## Search over biaxial strain in the (0001) plane for a target density in AlIn3O6 (R3)

The search described below seeks the biaxial strain in the (0001) plane at which AlIn3O6 (R3) has a density of 6.554 g/cm³, within 0.010 g/cm³, with every run done with PET-OMat-S in UPET. Runs are available at -1.6, -0.8, 0, +0.8 and +1.6 % and at no other settings, which means the setting in question can only be one of these.

At 0 %, the first value obtained is 6.485 g/cm³.

It is known that stretching a crystal usually lowers its density. With the current value too low, this pointed the search toward -0.8 %, and the run there gave 6.548 g/cm³. Since the value is within the tolerance, the search ends at this run, having used two runs in total.